### Ga2InAs3 (Imm2): setting the lattice parameter c by pressure

The goal is the pressure at which Ga2InAs3 (Imm2) has a lattice parameter c of 5.7705 Å, to within 0.0030 Å. Runs use r2SCAN in the unnamed plane-wave code. Only the settings 0, 0.5, 1, 1.5 and 2 GPa are available for runs.

A first run at 0 GPa yields 5.8225 Å. Pressure usually shortens the lattice parameters. With the value so far too high, the search continues at 0.5 GPa, which yields 5.8088 Å. The last two runs, joined by a straight line, point to about 1.90 GPa. The closest setting we can use is 2 GPa, giving 5.7697 Å. This matches the target of 5.7705 Å within tolerance. The search stops after three runs.